# Finding a target minimum direct gap among crystals that contain antimony

Here we search 13 crystals that contain antimony for a minimum direct gap of 0.8 eV, allowing 0.1 eV. The calculations use PBE+D3(BJ) in VASP and treat one candidate at a time. For reference, we list the formation energy of each candidate. These values come from earlier calculations.

| candidate | structure | formation energy (eV/atom) |
|---|---|---|
| BiSbBr6 | R3 | −0.90 |
| Sb3As5O12 | P1 | −1.26 |
| CuSbPCl | P3m1 | −0.17 |
| Bi3SbTe3Se3 | R3m | −0.29 |
| Sc2BiSbTe2Se4 | Cm | −0.94 |
| Bi2Sb2TeSe4S | Pm | −0.32 |
| ScSbI6 | R3 | −1.13 |
| TaSbBr8 | P2/m | −0.93 |
| Sb2SeSI2 | P2_1/m | −0.51 |
| InAlSb2 | R3m | −0.04 |
| Bi5SbTe9 | Cm | −0.21 |
| BiSbSe3 | Pnma | −0.33 |
| AgSbBr4 | P3m1 | −0.51 |

For crystals that contain antimony, earlier results suggest a simple trend: the formation energy and the minimum direct gap tend to move in opposite directions, so a higher formation energy mostly means a smaller minimum direct gap. We let this trend guide the search.

The calculation for Bi5SbTe9 comes first and gives 0.2 eV.

Since the value is too low, the next candidate should have a lower formation energy. We take Sb2SeSI2, with −0.51 eV/atom, which gives 1.4 eV.

From a linear estimate based on the last two runs, the target should lie at a formation energy near −0.36 eV/atom. The closest candidate left is BiSbSe3, with −0.33 eV/atom. Its result is 0.8 eV.

This crystal is the one we were looking for, so the search ends here.